**Dependence of the mean nearest-neighbour distance of KH (rock salt) on pressure**

For KH (rock salt), the pressure is varied until the mean nearest-neighbour distance is within 0.010 Å of 2.658 Å. All runs use PET-OMAD-S in UPET. Runs exist for 0, 1.5, 3 and 6 GPa only. Other settings are not covered.

Starting value: 2.803 Å at 0 GPa. The current value is too high. Since pressure usually brings the atoms closer together, the next setting is 1.5 GPa, which gives 2.718 Å.

Fitting a straight line to the last two results puts the target near 2.6 GPa. The run at 3 GPa, the closest available setting, gives 2.663 Å. The result matches 2.658 Å within the tolerance. The search ends after three runs.